Task: find the pressure that gives KScHf2O6 (Amm2) a volume per atom of 13.23 Å³, within 0.04 Å³. The answer comes from r2SCAN calculations done in VASP. The available settings are 0, 2.5, 5 and 10 GPa, and no others can be run.

The search starts at 0 GPa. The result is 13.62 Å³. The current result is too high, and pressure lowers the volume per atom. The search therefore continues with 5 GPa, which gives 13.21 Å³. That lies within the tolerance around the target of 13.23 Å³. The search stops here. An interpolation between the runs puts exactly 13.23 Å³ at about 4.76 GPa.